The task is to find which of 8 sheets that contain selenium has an ionisation energy of 5.63 eV, within 0.03 eV. The ionisation energy is calculated for one candidate at a time, with r2SCAN in the unnamed plane-wave code. All structures had been relaxed with PBE+D3(BJ) before the properties were calculated with a different method. For reference, the table lists the band gap of each candidate, taken from earlier calculations.

```
candidate          form  band gap (eV)
In2SeS         2 layers            1.6
TiPtSnSe6  single layer            0.7
HfSe2      single layer            1.2
ZrSe3          2 layers            0.2
Hf2Se3S        2 layers            0.8
GeSeS      single layer            0.2
PtSe2      single layer            1.6
Sb2TeSeS       3 layers            0.7
```

To decide which candidate to try, we rely on earlier results for sheets that contain selenium, in which those with a larger band gap mostly also have a higher ionisation energy.

PtSe2 is calculated first, and its ionisation energy is 5.96 eV. That is too high, so the next candidate should have a smaller band gap: HfSe2, with 1.2 eV, which gives 6.68 eV. This goes against the rule of thumb, since HfSe2 lands further from the target. Other things than the band gap matter too, and the search carries on. Since the result is above the target, we turn to a crystal with a smaller band gap, namely ZrSe3 (0.2 eV). It gives 5.46 eV. That is too low, so the next candidate should have a larger band gap: TiPtSnSe6, with 0.7 eV, which gives 5.62 eV. This crystal satisfies the target of 5.63 eV, which ends the search.